### Search over strain along [1-100] under uniaxial stress for a target mean nearest-neighbour distance in ReB2 (P6_3/mmc)

At which strain along [1-100] under uniaxial stress does the mean nearest-neighbour distance of ReB2 (P6_3/mmc) come to 1.9472 Å, within 0.0010 Å? PET-OMat-S calculations in UPET were used to find out. The calculations could be set up at -2, -1, 0, +1 and +2 % and at no other settings.

The search started at 0 %, which gave 1.9614 Å.
The last result was too high. The next setting, -1 %, was chosen on the side indicated by the fact that stretching a crystal usually moves its atoms apart. It gave 1.9542 Å.
A linear estimate from the last two results put the target at about -2.0 %. The run was made at -2 %, the closest setting, and gave 1.9473 Å.
This satisfied the target value, 1.9472 Å, within the tolerance. The search was stopped after three runs.